Calculations with HSEsol in VASP 6.6.1 are used to identify, among 11 crystals of three elements, a crystal with a minimum direct gap of 6.236 eV, within 0.200 eV. Candidates are taken one at a time. The crystal structures were relaxed beforehand with PBEsol, a different method from the one used for these values.

The following table gives the known mean atomic mass of every candidate.

<table>
<tr><th>candidate</th><th>structure</th><th>mean atomic mass (u)</th></tr>
<tr><td>Sr3SO2</td><td>P-3m1</td><td>54.49</td></tr>
<tr><td>KBrO3</td><td>R3m</td><td>33.40</td></tr>
<tr><td>Rb2Pd3S4</td><td>Fmmm</td><td>68.72</td></tr>
<tr><td>GaInO3</td><td>R-3</td><td>46.51</td></tr>
<tr><td>Si3Ge4Sn</td><td>P-4m2</td><td>61.69</td></tr>
<tr><td>HfPbO3</td><td>cubic perovskite</td><td>86.74</td></tr>
<tr><td>CaCu2O2</td><td>I4_1/amd</td><td>39.83</td></tr>
<tr><td>Sr2SeS</td><td>P4/mmm</td><td>71.57</td></tr>
<tr><td>Zn2TeS</td><td>R3m</td><td>72.60</td></tr>
<tr><td>LiAlO2</td><td>P4_12_12</td><td>16.48</td></tr>
<tr><td>AlIn3Sb4</td><td>P3m1</td><td>107.31</td></tr>
</table>

Earlier results for crystals of three elements show that a higher mean atomic mass mostly goes with a smaller minimum direct gap. This tendency guided the choice of candidates. The first candidate is GaInO3, with a calculated minimum direct gap of 3.473 eV. The result lies below the target, so LiAlO2, whose mean atomic mass is lower at 16.48 u, is calculated next. It yields 6.366 eV. Its value lies within the tolerance, and it is thus the crystal sought.